The question here: at what biaxial strain in the (0001) plane does the mean nearest-neighbour distance of Al2O3 (R-3c) reach 1.830 Å, within 0.001 Å? We answer it with rigid-ion Morse calculations in LAMMPS. Keep in mind that the runs are limited to -1.5, -0.75, 0, +0.75 and +1.5 %.

At 0 %, the first result is 1.816 Å. So far the result is too low. We know that stretching a crystal usually moves its atoms apart. That points us to +0.75 %, and this run gives 1.823 Å. Drawing a straight line through the last two results, we expect the target at about +1.50 %. At +1.5 %, the nearest setting we can use, the result is 1.830 Å. That meets the target, so we stop after three runs.